A screen of crystals of space group R-3m for a chosen density

Among 10 crystals of space group R-3m, we looked for one with a density of 6.91 g/cm³, within 0.10 g/cm³. The density was calculated with LDA in CP2K 2026.2, candidate by candidate. The mean atomic mass was already known for every candidate. It is listed below.

| candidate | mean atomic mass (u) |
|---|---|
| MgCdTe2 | 97.98 |
| In2Te3 | 122.49 |
| AlBN2 | 16.45 |
| MgCl2 | 31.74 |
| RbKPb2O3 | 83.85 |
| MgCdS2 | 50.21 |
| Ti2AsC | 45.67 |
| Mg3ZnO4 | 25.29 |
| NiCu | 61.12 |
| MgCdSe2 | 73.66 |

The choice followed earlier results for crystals of space group R-3m. In these, the density was mostly higher where the mean atomic mass was higher. A first calculation on MgCdS2 gave a density of 4.51 g/cm³. That was too low. So a crystal with a higher mean atomic mass came next: MgCdTe2, with 97.98 u. It gave 6.16 g/cm³. A straight line through the last two results put the target at a mean atomic mass of about 119.69 u. Of the crystals left, In2Te3 came nearest, with 122.49 u. It gave 6.93 g/cm³. This crystal met the target of 6.91 g/cm³. The search ended.